The question addressed here is which biaxial strain in its plane gives GaIn3Te4 (single layer) an electron affinity of 4.626 eV, to within 0.030 eV. Runs are carried out with PBE in VASP. Runs may be carried out at 0, +1.5, +3 and +4.5 %, and at no other settings.

The first run, at 0 %, gives 4.137 eV. Next is +3 %, which gives 4.475 eV. It was chosen because the first run, at an extreme of the range, gave a value below the target, so only one side of the range was left to search. Fitting a straight line to the last two results puts the target at roughly +4.3 %. The closest setting that can be used is +4.5 %, and it gives 4.639 eV. This is within tolerance of the target, so the search ends here.